Out of 10 films with (110) faces that contain oxygen, one is sought whose band gap equals 2.8 eV within 0.1 eV. The band gap is computed candidate by candidate with PBE in VASP.

The mean nearest-neighbour distance of every candidate is known from earlier calculations. The following table collects these values.

| candidate | crystal structure | film | mean nearest-neighbour distance (Å) |
|---|---|---|---|
| MgCO3(110) | Pnma | 7.0 Å | 1.4335 |
| ZrTiO4(110) | Pmc2_1 | 3.6 Å | 1.8861 |
| SiGeO4(110) | I4_1md | 4.4 Å | 1.7528 |
| MgO(110) | zinc blende | 11.4 Å | 1.9541 |
| AgBiO2(110) | Pmc2_1 | 10.6 Å | 2.1795 |
| Mn2CoO3(110) | – | 9 Å, Co at the surface | 2.0601 |
| Ti3SeO5(110) | – | 10 Å, Se at the surface | 1.9985 |
| NbO2(110) | I4_1/a | 10.3 Å | 1.9466 |
| CaO(110) | rock salt | 3.4 Å | 2.1658 |
| Li2O(110) | antifluorite | 4.9 Å | 1.9480 |

Earlier work on films with (110) faces that contain oxygen links the mean nearest-neighbour distance to the band gap inversely. Where the mean nearest-neighbour distance is larger, the band gap mostly falls. This guides the selection.

First, Li2O(110) is examined. Its band gap is 3.0 eV. The target lies below this value. The next crystal should have a larger mean nearest-neighbour distance, and MgO(110), at 1.9541 Å, is chosen. Its result is 2.8 eV. With this result the sought crystal is found. The search is complete.